For TiMnP2 (P-3m1), I searched for the share of Ti replaced by Nb that gives a density of 5.44 g/cm³, within 0.06 g/cm³. The runs used SevenNet-0 in SevenNet 0.13.0. At the moment the only settings I can compute are 0, 33.3, 66.7 and 100 %.

I started at 33.3 %. That gives 5.07 g/cm³.

This is too low. I needed a second point to see the direction. At 66.7 % I get 5.47 g/cm³.

So the answer is 66.7 %, where the result is 5.47 g/cm³. The search took two runs.

An interpolation between the runs places exactly 5.44 g/cm³ near 64.2 %.